## Finding the biaxial strain in the (001) plane at which ScInN2 (P4/mmm) reaches a target volume per atom

We now ask at which biaxial strain in the (001) plane the volume per atom of ScInN2 (P4/mmm) reaches 12.28 Å³, to within 0.03 Å³, and we answer this with calculations using PET-OMat-S in UPET 0.3.1. In answering this, we are restricted to the settings at which a run can be made, namely -3, -2, -1 and 0 %.

Our first run is made at 0 % and returns 12.33 Å³. To correct a value that is too high, we use the fact that stretching a crystal usually gives it more volume. It points to -2 % as the next setting, for which we find 12.06 Å³.

The target now lies between the results at -2 % and 0 %, so we try -1 %, which lies between them. It gives 12.19 Å³. The search ends without a setting that hits the target. The results for the neighbouring settings -1 % and 0 % bracket 12.28 Å³, but neither lies within the tolerance. Interpolating linearly between them, the target would be reached at about -0.4 %, while the closest actual result is that of 0 %, 12.33 Å³.